The question was at which biaxial strain in the (001) plane the mean nearest-neighbour distance of ZnAl4SnO8 (C2/m) reached 1.9044 Å, within 0.0007 Å. It was answered with PET-OMAD-S calculations in UPET. Runs were available for -0.75, 0, +0.75 and +1.5 %, and only for these.

At 0 %, the starting point, the result was 1.8956 Å. The value so far was too low. Because stretching a crystal usually moves its atoms apart, the next run used +0.75 %, which gave 1.9008 Å. A linear estimate from the last two runs put the target at about +1.27 %. The run was made at +1.5 %, the closest setting available, and gave 1.9046 Å. The search ended here, since the result was within the tolerance.